Tuning the band gap of Li2HCl (R-3m) through the thickness of a film with (11-20) faces

At which thickness of a film with (11-20) faces does the band gap of Li2HCl (R-3m) reach 3.352 eV, to within 0.020 eV? Calculations with PW91 in GPAW 26.7.0 answer the question. All geometries had first been relaxed with PBEsol, a different method from the one used here. The available runs cover 5, 8.3, 11.6 and 15 Å and nothing in between.

The search opens at 8.3 Å, where the result is 3.596 eV. The result lies above the target, and one run cannot tell whether to raise or lower the setting. A second run at 15 Å probes this and gives 3.735 eV. The value moved away from the target. We turn around and try 5 Å, which gives 3.355 eV. This lies close enough to the target to end the search.